## Screening crystals of space group P3m1 for effective hole mass

Given 9 crystals of space group P3m1, we look for one whose effective hole mass equals 0.664 mₑ within 0.010 mₑ, calculating candidates one by one with HSE06 in the unnamed plane-wave code. All structures had been relaxed with r2SCAN before these calculations were made.

From earlier calculations, the candidates have the following band gap:

```json
[
  {"candidate": "B3SbAsP", "band gap (eV)": 1.059},
  {"candidate": "AlGaSbAs", "band gap (eV)": 0.369},
  {"candidate": "AlGa2InSb4", "band gap (eV)": 0.590},
  {"candidate": "TiZnN2", "band gap (eV)": 2.152},
  {"candidate": "Al6SbAs3P2", "band gap (eV)": 1.130},
  {"candidate": "CaTiN2", "band gap (eV)": 2.589},
  {"candidate": "TiCdN2", "band gap (eV)": 1.689},
  {"candidate": "Al3SbAsP", "band gap (eV)": 1.115},
  {"candidate": "GaB2P3", "band gap (eV)": 0.771}
]
```

The choice is guided by a trend seen in earlier results for crystals of space group P3m1: a larger band gap mostly comes with a larger effective hole mass.

A first calculation, for Al6SbAs3P2, yields an effective hole mass of 0.289 mₑ.

The result falls short of the target. We therefore choose CaTiN2, whose band gap is larger (2.589 eV), and obtain 0.659 mₑ.

This is the required crystal. The search took two runs.